We ask at which share of Se replaced by S the volume per atom of Bi4TeSe5 (C2/m) reaches 29.1 Å³, within 0.1 Å³. PBE+D3 calculations in CP2K 2026.2 answer this. Calculations are available only at 0, 40, 60, 80 and 100 %.

Run one uses 0 % and gives 30.0 Å³. The search began at an end of the available settings. That result exceeds the target. The next candidate is 40 %, on the only side left. It yields 29.1 Å³. The result lies within the tolerance. The search ends after two runs.